For GaInCu2O4 (P-3m1), the question is which biaxial strain in the (0001) plane yields a band gap of 0.326 eV, within 0.006 eV. The answer is sought through PBE calculations performed with VASP. Calculations are available only at the following settings: -2.4, -1.2, 0, +1.2 and +2.4 %.

The run at +1.2 % returns 0.288 eV.

The first value lies below the target. To determine which way to proceed, a second calculation is made at 0 %, giving 0.325 eV.

The value is sufficiently close to the target of 0.326 eV, and the search is complete after two runs.